Looking for the biaxial strain in the (0001) plane that gives ScCu3Se3 (R-3) the wanted mean nearest-neighbour distance

This search looks for the biaxial strain in the (0001) plane that brings the mean nearest-neighbour distance of ScCu3Se3 (R-3) to 2.477 Å (tolerance 0.002 Å). Calculations use vdW-DF-cx in SIESTA. The available settings are limited to -1.5, 0, +1.5 and +3 %, and the answer must be sought among these.

The first run, at 0 %, gives 2.471 Å.
With the value too low and knowing that stretching a crystal usually moves its atoms apart, we step over to +3 %. That run gives 2.491 Å.
From a straight line through the two latest results, the target should be near +0.9 %. At +1.5 %, the closest option, the result is 2.481 Å.
Between 0 % and +1.5 %, which sit next to each other among the available settings, the result passes through 2.477 Å, but neither run lands within the tolerance. We keep +1.5 % as the closest, at 2.481 Å. Drawing a straight line between the two gives about +0.9 % for the target.